Which of the crystals that contain silicon comes closest to the wanted density

We want to find, among 12 crystals that contain silicon, one whose density is 7.251 g/cm³ to within 0.200 g/cm³. Each candidate is calculated in turn with PBE in SIESTA. For guidance, the table below gives the known mean atomic mass of each candidate.

| candidate | mean atomic mass (u) |
|---|---|
| Pd4Si3Ge (Pm) | 72.82 |
| Hf2TiVSi4 (Pmmm) | 71.02 |
| Pt2SiPb (Pmc2_1) | 156.36 |
| SiGeSn2O8 (Cmm2) | 38.84 |
| Ti3CoSi4 (Pm) | 39.36 |
| W3Si5Ge (Cm) | 84.95 |
| Mn2NiSi (F-43m) | 49.16 |
| ScVSi2 (Pmc2_1) | 38.02 |
| Ti3SiO4 (Imm2) | 29.46 |
| SiGeO4 (P6_3) | 27.45 |
| Si4GeSn4C3 (Cm) | 57.99 |
| Ta2WSi6 (C222) | 79.36 |

The choice is guided by a pattern seen in earlier results for crystals that contain silicon: a higher mean atomic mass mostly comes with a higher density. The first candidate is Pt2SiPb, and its density comes out as 12.619 g/cm³. Because the result is too high, we choose Ta2WSi6 next, whose mean atomic mass of 79.36 u is lower. Its value is 9.169 g/cm³. Fitting a straight line through the two most recent results gives a mean atomic mass of about 36.55 u, and the nearest remaining candidate, ScVSi2 at 38.02 u, yields 4.074 g/cm³. A straight line through the last two results puts the target at a mean atomic mass of about 63.80 u. Of the remaining candidates, Si4GeSn4C3 comes nearest with 57.99 u, and it gives 4.856 g/cm³. Below target. A candidate with a higher mean atomic mass is taken: Pd4Si3Ge, mean atomic mass = 72.82 u, giving 7.748 g/cm³. The linear estimate from the last two results is a mean atomic mass of about 70.27 u, so we take Hf2TiVSi4, whose mean atomic mass of 71.02 u is nearest among those left. It gives 7.440 g/cm³. That matches the target of 7.251 g/cm³ closely enough, and this crystal is the one the search was after.